Runs with r2SCAN in VASP 6.6.1 determine the biaxial strain in the (100) plane at which Sr3ZrHfTiO9 (Amm2) has an in-plane stress of -6.1 GPa, within 0.6 GPa. Only the settings -1.5, -0.75, +0.75 and +1.5 % are available for this search.

A first run at +0.75 % returns 2.6 GPa. So far the result is too high, and more stretching needs more tensile stress. The next run therefore uses -1.5 % and yields -6.1 GPa. With this result inside the tolerance, the search concludes after two runs.